Out of 11 crystals of space group P-3m1, we look for a crystal whose transverse speed of sound comes to 4.1 km/s, allowing 0.1 km/s. Its transverse speed of sound is computed candidate by candidate with PET-OMAD-S in UPET. The mean atomic mass is already known for every candidate, and the table below lists it.

```
candidate,mean atomic mass (u)
Lu2MgC2,80
ScGaInN3,45
Zr2VC3,45
AlIn2N3,50
BaGa2Au3,145
Zr2VN3,46
Ti3Mo3C2O4,43
Mg3Sb2,63
Sc2GaN3,34
TiMoN2,43
Cs2RbCl3,76
```

In earlier results for crystals of space group P-3m1, a higher mean atomic mass has mostly been accompanied by a lower transverse speed of sound. We use this trend to decide which of the candidates to examine.

The first candidate is Zr2VC3, and its transverse speed of sound comes out as 5.1 km/s. Being above the target, the result points toward a higher mean atomic mass, so we calculate Cs2RbCl3 (76 u) and find 1.6 km/s. A linear estimate from the last two results places the target at a mean atomic mass of roughly 54 u. Among those left, AlIn2N3, with 50 u, is nearest, and its result is 3.9 km/s. From the last two points, a straight line reaches the target at a mean atomic mass of about 48 u. We therefore calculate Zr2VN3, whose mean atomic mass of 46 u is closest, and obtain 4.1 km/s. This crystal is therefore the one the search was looking for.